We looked for the biaxial strain in the (001) plane that brings the strain normal to the plane of Ga3AsP2O12 (C2) to −0.599 %, with a tolerance of 0.080 %, using PBEsol in VASP 6.6.1. Only the settings -1.6, -0.8, +0.8 and +1.6 % were possible for the runs.

The first run, at −0.8 %, gives 0.396 %.

Our current value is too high. From physics we expect that a crystal that is stretched in a plane usually gets thinner across it. Following that, we chose +1.6 %, and it gave −0.774 %.

With the target between the values at −0.8 % and +1.6 %, the obvious next step is +0.8 %, which lies in between: −0.385 %.

So the search ends without a match. The results for the neighbouring settings +0.8 % and +1.6 % bracket −0.599 %, but both are outside the tolerance. We report +1.6 %, which is closest with −0.774 %. A straight-line estimate between the two gives about +1.24 %.